How the biaxial strain in the (10-10) plane can be chosen to give Si (P6_3/mmc) a set in-plane stress

We now ask at which biaxial strain in the (10-10) plane the in-plane stress of Si (P6_3/mmc) reaches -6.7 GPa, to within 0.6 GPa, and we answer this with calculations using PBEsol in Quantum ESPRESSO. Here the choice is limited: a run can be performed at -3, -1.5, +1.5 and +3 %, and at no other setting.

Starting at +3 %, we obtain 5.8 GPa. We know that more stretching needs more tensile stress. With the current value too high, this points us toward +1.5 %, and the run there gives 3.1 GPa. A straight line through the last two runs reaches the target at about -3.9 %. The nearest available setting is -3 %, which gives -6.6 GPa. That falls within the tolerance, so no further runs are needed, and the search is complete after three runs.